The task is to locate the thickness of a film with (001) faces for which the work function of AlAg (I4_1/amd) equals 4.359 eV, with a tolerance of 0.007 eV. All runs use PBE in Quantum ESPRESSO 7.5. Because the runs were restricted to 6.3, 8.4, 10.5 and 12.5 Å, intermediate settings are not considered here.

At 10.5 Å, the initial calculation yields 4.494 eV. With the result above the target and no direction yet known, a second run at 8.4 Å is needed. It gives 4.457 eV. The direction of the last step was correct, but the target was not reached. Continuing to 6.3 Å gives 4.361 eV. With this value inside the tolerance, no further runs are needed.